Which of 16 crystals of space group Pm has a maximum zone-centre phonon frequency without LO shift of 440 cm⁻¹, within 20 cm⁻¹? To answer this, candidates are calculated one after another with PBEsol in the unnamed plane-wave code.

The volume per atom of each candidate is known from earlier calculations and is listed in the table below.

```
candidate    volume per atom (Å³)
YMgGaSnN4                   14.16
WSnO5                       13.57
Cd4SeS3                     25.52
ZrSi7C8                     11.01
Al2In2BiAs3                 27.54
Zr2TiPtSi4                  15.82
K2TaNbO6                    12.74
Ga7BAs8                     21.28
In4SeS3                     23.76
BaCaSn2O6                   13.63
GeSn2N4                     14.85
ZrTi3O8                     17.47
CoNi3Si3Ge                  12.03
Al2Ga4SbP5                  21.51
Ga7BN8                      10.54
Al3Ga2InSb6                 29.80
```

Among crystals of space group Pm, a larger volume per atom has mostly come with a lower maximum zone-centre phonon frequency without LO shift in earlier results. The search used this to decide which candidate to try.

1. Starting with In4SeS3, the calculated maximum zone-centre phonon frequency without LO shift is 308 cm⁻¹.
2. Since the value is too low, the next candidate is Ga7BAs8, with a smaller volume per atom of 21.28 Å³. Its result is 562 cm⁻¹.
3. From a straight line through the last two results, the target should lie at a volume per atom of about 22.47 Å³. Al2Ga4SbP5, at 21.51 Å³, is the nearest of those left and gives 443 cm⁻¹.

This crystal is therefore the one the search was looking for.